At what biaxial strain in the (001) plane does the maximum atomic spin moment of LaMn2Si2 (I4/mmm) come to 1.891 μB, within 0.001 μB? To find out, calculations were run with revPBE in VASP. The atomic positions and cell shapes were optimized in advance with another method, PBEsol. Calculations are available only at the settings -3, -1.5, 0, +1.5 and +3 %.

The first run, at 0 %, gives 1.877 μB. A second point is needed, as the value is too low but one run cannot show which way to go. At -3 %, the result is 1.808 μB.

Because the last step increased the distance to the target, the direction is reversed, and the run at +1.5 % gives 1.891 μB. This meets the target of 1.891 μB within the tolerance, and the search concludes after three runs.